### Finding the biaxial strain in the (001) plane that sets the mean nearest-neighbour distance of TiSb2 (I4/mcm)

For TiSb2 (I4/mcm), the biaxial strain in the (001) plane is varied until the mean nearest-neighbour distance lies within 0.0007 Å of 2.8753 Å. The mean nearest-neighbour distance at each setting is calculated with PBEsol in the unnamed plane-wave code. Runs are available only at 0, +0.5, +1 and +1.5 %.

We begin at 0 % and obtain 2.8661 Å.
Because stretching a crystal usually moves its atoms apart, a value that is too low calls for a move toward +1 %. That run gives 2.8757 Å.
The value falls inside the tolerance, and the search ends here.
Interpolation gives about +0.958 % as the setting for exactly 2.8753 Å.